This section searches for the share of In replaced by Sc that gives InN (rock salt) a Young's modulus of 295.2 GPa, within 8.0 GPa, using LAK in VASP. Runs are limited to 0, 25, 50, 75 and 100 %, and no other setting can be chosen.

We start at 0 % and obtain 243.5 GPa.

With the first result too low and the first setting already at the edge of the range, there is only one direction left to search. Running 50 % next gives 292.3 GPa. Since this is close enough to 295.2 GPa, within the tolerance, no further runs are needed. The search took two runs in total.